Matching a required change in volume per atom across lead-doped crystals

We sought to identify which of 10 lead-doped crystals has a change in volume per atom of 1.52 %, to within 0.10 %, by calculating the change in volume per atom of one candidate at a time with PBEsol in VASP. Values of distance to the site's neighbours for each candidate, taken from earlier calculations, are listed below.

```
candidate  crystal structure                                                                 defect  mean distance to neighbours (Å)
LaFeBi2O6                 R3                                             Pb-doped, cell of 40 atoms                             2.56
CdSiP2                 I-42d                                             Pb-doped, cell of 40 atoms                             2.78
LiAlO2                  R-3m  Pb-doped, −0.75% biaxial strain in the (0001) plane, cell of 28 atoms                             2.20
ScBiO3                   R3c                                             Pb-doped, cell of 30 atoms                             2.33
CdGeP2                 I-42d                                             Pb-doped, cell of 32 atoms                             2.58
LaInPd2             P6_3/mmc                                             Pb-doped, cell of 32 atoms                             2.83
Al2In3As5               Imm2                                             Pb-doped, cell of 30 atoms                             2.76
Cu2O                   Pn-3m                                             Pb-doped, cell of 24 atoms                             2.38
Ag2CO3                P2_1/m                                             Pb-doped, cell of 36 atoms                             2.42
AlN                      R3m   Pb-doped, +2.25% biaxial strain in the (111) plane, cell of 32 atoms                             2.25
```

The selection relied on a trend seen in earlier results for lead-doped crystals, in which a larger distance to the site's neighbours usually accompanies a smaller change in volume per atom. Pb-doped ScBiO3 was calculated first, with a change in volume per atom of 3.47 %. To lower the value, a candidate with a larger distance to the site's neighbours was selected. Pb-doped CdGeP2, with 2.58 Å, gave 2.31 %. Linear estimation from the two most recent results points to a distance to the site's neighbours of about 2.75 Å. Among the remaining crystals, Pb-doped Al2In3As5, with 2.76 Å, is closest and gave 1.60 %. This crystal thus satisfies the target of 1.52 % and concludes the search.